Y2CdS4 (spinel): finding the biaxial strain in the (001) plane that gives a chosen mean nearest-neighbour distance

We seek the biaxial strain in the (001) plane at which the mean nearest-neighbour distance of Y2CdS4 (spinel) comes to 2.617 Å, within 0.001 Å. Each run is a calculation with r2SCAN in the unnamed code. Runs are possible at -0.5, 0, +0.5 and +1 % and at no other setting.

The first run, at +0.5 %, gives 2.620 Å.
The current value is too high. Since stretching a crystal usually moves its atoms apart, the setting should move accordingly. The next run uses 0 %. Its value is 2.617 Å.
With this result the target is met within the tolerance. In total the search took two runs.